I wanted the pressure at which Zn5CdO6 (P3m1) has a lattice parameter c of 15.930 Å, to within 0.020 Å. To find it, I ran PBE in VASP 6.6.1. The only settings available for runs are 0, 4, 8, 12 and 16 GPa.

First run: 0 GPa, result 16.364 Å.

The result so far is too high. Since pressure usually shortens the lattice parameters, I moved to 4 GPa, which gives 16.226 Å.

A straight line through the last two runs reaches the target at about 12.6 GPa. The nearest setting available is 12 GPa, which gives 16.014 Å.

From a linear estimate over the last two runs, the target should be near 15.2 GPa. The nearest setting I can use is 16 GPa: 15.934 Å.

That is close enough to 15.930 Å, so I ended the search here.